We ask at which thickness of a film with (100) faces the electron affinity of SiO2 (rutile) reaches 4.19 eV, within 0.01 eV. We answer this with LDA calculations in CP2K. Calculations are available only at 6.4, 8.5, 10.6 and 12.7 Å.

At 6.4 Å, the first calculation yields 4.31 eV. Starting from the end of the range gives a value that exceeds the target. All remaining settings lie on one side. The next choice is 10.6 Å, giving 4.19 eV. The target, 4.19 eV, is thus met within the tolerance. In total the search took two runs.